## Screening of crystals that contain magnesium for a target band gap

The task is to find, among 14 crystals that contain magnesium, one with a band gap of 1.515 eV within 0.200 eV. Candidates are calculated one by one with MS2 in VASP 6.6.1.

From earlier calculations, the candidates have the following values of formation energy:

| candidate | structure | formation energy (eV/atom) |
|---|---|---|
| Li2MgIn | Heusler | -0.2466 |
| SrMg2N2 | P-3m1 | -0.7780 |
| MgGeN2 | P3m1 | -0.4418 |
| Mg4HfTiO8 | P222_1 | -3.1472 |
| MgSiO3 | R-3 | -2.8995 |
| Mg4HfTiSe8 | P222_1 | -1.2704 |
| MgPbSe2 | P6_3mc | -0.7754 |
| Mg2AlTl | F-43m | 0.1075 |
| Mg4HfTiS8 | P222_1 | -1.5288 |
| Li6MgI8 | Fm-3m | -1.3333 |
| LaMg2 | cubic Laves | -0.1289 |
| MgInBi | P4/nmm | -0.1035 |
| Mg3CdSeS3 | Amm2 | -1.2833 |
| MgMnTeSe | Pmm2 | -0.7886 |

Among crystals that contain magnesium, a higher formation energy has mostly gone with a smaller band gap in earlier results, and the search uses this as a guide. Starting with SrMg2N2, the result is 2.112 eV. Since the value lies above the target, MgGeN2 is chosen next for its higher formation energy of -0.4418 eV/atom. It yields 0.328 eV. A linear estimate from the last two results points to a formation energy of about -0.6655 eV/atom. The closest remaining candidate is MgPbSe2, at -0.7754 eV/atom, which gives 1.356 eV. Its result meets the target of 1.515 eV within the tolerance, and the search among the crystals ends.